### Tuning the density of AlB5N6 (P-6m2) by pressure

Search for the pressure that brings the density of AlB5N6 (P-6m2) to 2.412 g/cm³, within 0.010 g/cm³, using PBE+D3(BJ) calculations in GPAW. Only 0, 0.5, 1 and 2 GPa can be run, and nothing else is available.

Run 1, at 0 GPa, gives 2.321 g/cm³. As the value is too low and pressure raises the density, the search moves to 0.5 GPa. This gives 2.358 g/cm³. The last two runs, joined by a straight line, meet the target at roughly 1.23 GPa. Using 1 GPa, the nearest available, gives 2.391 g/cm³. The change was in the right direction but too small. Continued to 2 GPa, which gives 2.448 g/cm³. Result: no setting found. 1 GPa and 2 GPa bracket the target of 2.412 g/cm³ but both miss it by more than the tolerance, and no setting lies between them. Best is 1 GPa (2.391 g/cm³). Linear estimate for the target: about 1.37 GPa.